**Searching crystals of two elements for a target minimum direct gap**

Among 12 crystals of two elements, we look for a minimum direct gap of 2.9 eV, give or take 0.2 eV. The candidates are calculated one after another using PBE+D3(BJ) in GPAW 26.7.0. All calculations start from structures relaxed earlier with PBEsol. Here are the candidates together with their known mean atomic mass.

```
candidate    structure  mean atomic mass (u)
Ga2O3             R-3c                    37
Sr2Si             Pnma                    68
InSe              Pnnm                    97
AlCl3             R-3c                    33
BaCl2             Pnma                    69
SiO2          P6_3/mmc                    20
Ge3N4           P6_3/m                    39
Ga2O3             C2/m                    37
CdTe          wurtzite                   120
AlN        zinc blende                    20
Si3N4           P6_3/m                    20
Cu2O              R-3m                    48
```

In earlier results for crystals of two elements, mean atomic mass and minimum direct gap mostly move in opposite directions: a higher mean atomic mass tends to mean a smaller minimum direct gap. We start with Si3N4, whose minimum direct gap comes out as 4.4 eV. Since the result is above the target, we pick a crystal with a higher mean atomic mass, namely Cu2O (48 u). It gives 1.2 eV. Linear estimate from the last two results: a mean atomic mass of about 33 u. The nearest remaining candidate is AlCl3, with 33 u, and it gives 3.3 eV. With the result above the target, the next choice is Ge3N4, which has a higher mean atomic mass of 39 u. Its result is 2.2 eV. The value falls short, so we look for a lower mean atomic mass. Ga2O3 (R-3c) has 37 u and gives 3.0 eV. With this result within the tolerance, we have found our crystal after five runs in total.